We want to find the pressure that brings the density of SbAsTe2Se (C2) to 6.673 g/cm³, within 0.040 g/cm³. The density is calculated with PBEsol, using VASP 6.6.1. Only the settings 0, 1, 2, 3 and 4 GPa can be used for the calculations.

We start at 4 GPa, which gives 7.047 g/cm³.

With the result too high, the choice of the next setting follows from the fact that pressure raises the density. Running 3 GPa gives 6.868 g/cm³.

The straight line through the last two points crosses the target at about 1.9 GPa. Running at 2 GPa, the closest available setting, gives 6.695 g/cm³.

This is within the tolerance, so the search ends here after three runs.